I had 11 crystals with the zinc-blende structure and wanted one with a volume per atom of 30.21 Å³, give or take 0.90 Å³. Using PET-OMAD-S in UPET, I calculated the volume per atom for one candidate after another.

I started from the known mean atomic mass of each candidate:

```
candidate  mean atomic mass (u)
MgO                       20.15
GeSe                      75.80
SiPb                     117.64
GaSi                      48.90
BiSb                     165.37
AlSb                      74.37
MgS                       28.18
CdS                       72.23
SiGe                      50.36
PbTe                     167.40
SiSn                      73.40
```

In earlier results for crystals with the zinc-blende structure, a higher mean atomic mass is mostly paired with a larger volume per atom. I used that pattern to decide which candidate to try.

I started with BiSb, which gives 43.16 Å³.

Since the value is too high, I chose SiPb, with a mean atomic mass of 117.64 u, which is lower. The result is 29.47 Å³.

That value is what I was looking for, so the search ends with this crystal.